For LaFePtGe2 (I-4m2), the biaxial strain in the (001) plane giving an in-plane stress of -2.0 GPa, with a tolerance of 0.4 GPa, was searched for. The calculations were carried out at the MACE-MPA-0 level using MACE. Only the settings -3, -1.5, +1.5 and +3 % can be used for the runs.

The search was started at +1.5 %. The result was 1.6 GPa. So far the result is too high. It is known that more stretching needs more tensile stress. Accordingly, -1.5 % is chosen as the next setting, and -1.8 GPa is obtained. This lies within the tolerance, and the search is ended.